# Mg (hcp): finding the biaxial strain in the (10-10) plane that gives the wanted volume per atom

We want the volume per atom of Mg (hcp) to be 23.2 Å³, give or take 0.1 Å³. The setting we change is the biaxial strain in the (10-10) plane. Each run is a PBEsol calculation in GPAW 26.7.0. Only a fixed set of settings can be run: -1.5, 0, +1.5 and +3 %.

At 0 %, the first run gives 22.4 Å³. With the value too low, we look to what we know: stretching a crystal usually gives it more volume. This points to +1.5 %, which gives 22.7 Å³. From the last two runs, a linear estimate puts the target at about +4.0 %. We take +3 %, the closest available. It gives 23.2 Å³. Good, that is within the tolerance. No more runs are needed.

Here are all the runs from above, in the order in which they were done.

```
strain (%)  volume per atom (Å³)
0                           22.4
1.5                         22.7
3                           23.2
```